# Search of crystals of space group P3m1 for a given maximum zone-centre phonon frequency without LO shift

Target: maximum zone-centre phonon frequency without LO shift of 349.97 cm⁻¹, tolerance 20.00 cm⁻¹, among 10 crystals of space group P3m1. Maximum zone-centre phonon frequency without LO shift is computed per candidate, using PET-OMAD-S in UPET 0.3.1. Earlier calculations supply bulk modulus for all candidates, listed below.

```
candidate   bulk modulus (GPa)
In2BSb2P                 58.86
SiSnC2                  163.05
Cd3TeSeS                 48.98
HfMoAsC                 192.19
Mg3CdTeS3                49.63
Ga2BP3                   97.52
Al6As5P                  69.81
TiNb2Mo3N6              321.80
Al2GaSb3                 47.94
ZrHf2C2N                234.55
```

Earlier results on crystals of space group P3m1 show a trend: where bulk modulus is higher, maximum zone-centre phonon frequency without LO shift is mostly higher. Candidates are chosen with this in mind. Starting with Al2GaSb3, the maximum zone-centre phonon frequency without LO shift comes out as 321.59 cm⁻¹. This lies below the target. A crystal with a higher bulk modulus is tried next: In2BSb2P, at 58.86 GPa. The result is 531.43 cm⁻¹. Result too high. Next candidate Cd3TeSeS, bulk modulus 48.98 GPa, lower than before. Result 262.12 cm⁻¹. The result is below target, so Mg3CdTeS3, with a higher bulk modulus of 49.63 GPa, is next. It gives 362.35 cm⁻¹. This crystal is the one the search was looking for.